## Effect of biaxial strain in the (001) plane on the density of CaPb3 (Cu3Au type)

Target: a density of 9.770 g/cm³ for CaPb3 (Cu3Au type), within 0.010 g/cm³. Setting varied: biaxial strain in the (001) plane. Method: PBEsol in VASP 6.6.1. For this question, the choice is limited to -3, -2, -1 and 0 %, since those are the only settings at which runs are possible.

The first run, at 0 %, gives 9.534 g/cm³. The current value is too low, and stretching a crystal usually lowers its density. This points to -2 % as the next setting. The run gives 9.697 g/cm³. The last two runs suggest, by a straight line, a setting of about -2.9 %. At -3 %, the closest available, the result is 9.773 g/cm³. This falls inside the tolerance, so no further runs are needed. In total the search took three runs.